We search among 14 crystals with the rock-salt structure for one with a Debye temperature of 445.42 K within 10.00 K, computing one candidate after the other with PBEsol in VASP 6.6.1. Earlier calculations give the volume per atom of each candidate, as the following table lists.

| candidate | volume per atom (Å³) |
|---|---|
| TaB | 11.878 |
| SnN | 14.146 |
| LuN | 12.965 |
| PbO | 17.090 |
| KF | 18.709 |
| FeO | 9.588 |
| LiI | 25.704 |
| LaP | 26.675 |
| HfC | 12.207 |
| ScAs | 19.867 |
| TaGe | 17.568 |
| LaAs | 28.519 |
| GdS | 21.061 |
| SrSe | 29.849 |

We let earlier results guide the choice: for crystals with the rock-salt structure, the Debye temperature is mostly lower where the volume per atom is larger.

The search begins with PbO and obtains 247.21 K.

Since the value is too low, we choose FeO, with a smaller volume per atom of 9.588 Å³, and obtain 438.56 K.

That matches the target 445.42 K within the tolerance, and the search stops at this crystal after two runs.